Goal: find among 8 crystals of space group P3m1 that contain carbon a crystal whose elastic constant C13 is 181.13 GPa, within 5.00 GPa. Each candidate was calculated separately with PBE in CP2K 2026.2. The formation energy of each candidate was already known from earlier calculations and is listed below.

| candidate | formation energy (eV/atom) |
|---|---|
| Ge3C | 0.5865 |
| Ge2PbC3 | 0.9123 |
| NbCrCN | -0.4740 |
| Sn2PbC3 | 1.0781 |
| GePb2C | 1.0132 |
| WMoSiC | -0.0530 |
| TaGeSnC | 0.7447 |
| SiSnC2 | 0.4976 |

The choice followed earlier results for crystals of space group P3m1 that contain carbon, in which a higher formation energy was mostly accompanied by a lower elastic constant C13.

A first calculation for Ge3C gave 38.65 GPa.

Since the result was too low, we chose WMoSiC, with a lower formation energy (-0.0530 eV/atom). Its result was 183.99 GPa.

This was the crystal we were looking for, so the search ended after two runs.